For NbFeSb (half-Heusler), we look for the share of Sb replaced by As that brings the bulk modulus to 183.8 GPa, allowing a tolerance of 1.0 GPa. Each run is a calculation with PBEsol in VASP 6.6.1. We should keep in mind that runs can only be made at the following settings: 0, 25, 50, 75 and 100 %.

The first calculation is done at 75 %. It gives 200.7 GPa.
The result lies above the target, and one run alone does not tell us the direction. At 50 % we get 194.0 GPa.
Since the change went the right way but not far enough, the next run is at 25 %. It gives 188.4 GPa.
A straight line through the last two runs reaches the target at about 4 %. The nearest available setting is 0 %, and it gives 184.0 GPa.
That settles it. At 0 %, the result of 184.0 GPa lies within the tolerance, after four runs.